Goal of this workflow: a volume per atom of 38.59 Å³ (within 0.50 Å³) for CsPbBrCl2 (P4/mmm), reached by adjusting the share of Cl replaced by I. Each run is a PBE+D3 calculation in CP2K 2026.2. Only the following settings are available for runs: 0, 25, 50, 75 and 100 %.

We start at 75 % and get 45.66 Å³. That is too high, and one run does not tell us which way to go, so we try 100 % next. It gives 47.96 Å³. Since the value moved away from the target, we switch direction and calculate at 50 %, which gives 43.37 Å³. Still short of the target after a step in the right direction. At 25 %, further along, the value is 41.08 Å³. We are getting closer but are not there yet, so we continue to 0 % and obtain 38.89 Å³. The result falls within the tolerance, which completes the search.